We want to find the biaxial strain in the (001) plane at which Cs2TaNbO6 (Pmm2) has a mean nearest-neighbour distance of 2.104 Å, within 0.001 Å. The runs are done with PET-MAD-S 1.6+D3(BJ) in UPET 0.3.1. Keep in mind that calculations are available only at -3.6, -2.4, -1.2 and 0 %, so the answer has to be one of these settings.

The first run, at -2.4 %, gives 2.097 Å. So far the result is too low. Recall that stretching a crystal usually moves its atoms apart. Following that, we try -1.2 % next and obtain 2.101 Å. A linear estimate from the last two points puts the target near -0.3 %. We take the closest setting, 0 %, and obtain 2.104 Å. The target is met within the tolerance, and the search is complete.